The goal is to find the share of Ni replaced by Pt at which the density of YFeNi4 (P-6m2) comes to 13.4 g/cm³, give or take 0.3 g/cm³. The tool for this is SevenNet-0, run in SevenNet 0.13.0. Runs were possible at a fixed set of values, namely 0, 25, 50, 75 and 100 %.

A first run at 25 % returns 9.6 g/cm³. The result lies below the target. A second run, at 50 %, is needed to find the direction. It yields 11.4 g/cm³. A straight line through the last two runs reaches the target at about 78 %. The nearest available setting is 75 %, which gives 12.8 g/cm³. The change went the right way without arriving. So the next run moves on to 100 %. It returns 14.3 g/cm³. The search stops here with no setting that fits. Neighbouring settings 75 % and 100 % give results on either side of 13.4 g/cm³. Neither is within the tolerance. Setting 75 % comes closest, with 12.8 g/cm³. Linear interpolation puts the target at around 85 %.

The table below lists every run described above, in the order in which it was made.

```
share replaced (%)  density (g/cm³)
25                              9.6
50                             11.4
75                             12.8
100                            14.3
```